We look for a crystal with a formation energy of -1.36 eV/atom, allowing 0.06 eV/atom, among 12 crystals of space group Fm-3m that contain bromine. One candidate at a time is calculated with PBEsol in VASP. Earlier calculations give the mean nearest-neighbour distance for every candidate, as listed below.

| candidate | mean nearest-neighbour distance (Å) |
|---|---|
| Cs3ErBr6 | 3.1131 |
| K2OsBr6 | 2.7272 |
| Cs3SbBr6 | 3.1375 |
| Rb2SeBr6 | 2.8218 |
| Cs2CdHgBr6 | 2.9758 |
| Cs2SeBr6 | 2.8441 |
| Ag6Br3N | 2.4287 |
| K2AgWBr6 | 2.8009 |
| K2CrAgBr6 | 2.7593 |
| Ag2SnBr6 | 2.7979 |
| Cs2ZrBr6 | 2.8864 |
| K2SeBr6 | 2.8080 |

Within crystals of space group Fm-3m that contain bromine, the formation energy has mostly been lower where the mean nearest-neighbour distance is larger, according to earlier results. This rule, limited to crystals of space group Fm-3m that contain bromine, steers the choice of candidates.

For K2AgWBr6, the first candidate, the calculated formation energy is -0.85 eV/atom. That is too high, so the next candidate has a larger mean nearest-neighbour distance: Cs2CdHgBr6, with 2.9758 Å. It gives -1.25 eV/atom. The value is too high. A larger mean nearest-neighbour distance should help, so Cs3ErBr6 (3.1131 Å) is next. Its result is -1.89 eV/atom. The search stops here without a result. Applied to the results so far, the rule used in this search narrows the mean nearest-neighbour distance of the wanted crystal to the interval from 2.9758 Å to 3.1131 Å. No untried candidate lies in that interval. The closest computed value is -1.25 eV/atom, which is that of Cs2CdHgBr6.